# Search among crystals that contain mercury for a given basal-plane lattice thermal conductivity at 300 K

Target for this search: a basal-plane lattice thermal conductivity at 300 K of 2.50 W/(m K), within 0.07 W/(m K), among 10 crystals that contain mercury. The candidates are calculated one by one with r2SCAN in VASP 6.6.1.

The following table gives the known mean atomic mass of each candidate.

| candidate | mean atomic mass (u) |
|---|---|
| Zn2HgS3 (R3m) | 71.3 |
| MgHgTe2 (P3m1) | 120.0 |
| HgCdTe2 (P3m1) | 142.1 |
| ZnBeHgS3 (P3m1) | 61.9 |
| MgZnHgS3 (P3m1) | 64.4 |
| ZnHgSeS (R3m) | 94.3 |
| CaHgF4 (P4/nmm) | 52.8 |
| ZnHgS2 (P-4m2) | 82.5 |
| MgHgTe2 (I-42d) | 120.0 |
| MgHgS2 (I-42d) | 72.3 |

Previous results for crystals that contain mercury point to an opposing tendency, namely that a higher mean atomic mass mostly accompanies a lower basal-plane lattice thermal conductivity at 300 K. This informs the choice. Starting with HgCdTe2, the result was 1.44 W/(m K). As the value is too low, the search moved to a lower mean atomic mass, choosing ZnHgSeS (94.3 u). The calculation gave 2.54 W/(m K). This identifies the crystal in question, and no further candidates were examined.